The candidates are 8 crystals that contain germanium. The goal is a band gap of 3.953 eV, within 0.090 eV. Each candidate is calculated separately with PBE in Quantum ESPRESSO 7.5. Before these calculations, the structures had been relaxed with r2SCAN.

Each candidate's mean atomic mass is available before the search starts. The values are as follows.

\begin{tabular}{lrr}
\hline
candidate & structure & mean atomic mass (u) \\
\hline
ZrGe2S2O4 & P1 & 40.5 \\
HfTiGe2O6 & Fm-3m & 46.8 \\
SiGe3Sn6 & Pm & 95.8 \\
Pd2SiGe & P4mm & 78.4 \\
SiGe & Pmma & 50.4 \\
SiGeN2O & P2\_1 & 28.9 \\
GeSn3 & Cc & 107.2 \\
ZrTiSi3Ge & C2 & 49.3 \\
\hline
\end{tabular}

In earlier results for crystals that contain germanium, the mean atomic mass and the band gap mostly move in opposite directions. Candidates with a higher mean atomic mass are therefore expected to have a smaller band gap. This guides the choice. Candidate one is GeSn3. It yields 0.000 eV. The result lies below the target. The search moves to a lower mean atomic mass. The next candidate is SiGeN2O, with 28.9 u. It yields 3.943 eV. This crystal meets the tolerance. The search among candidates is complete.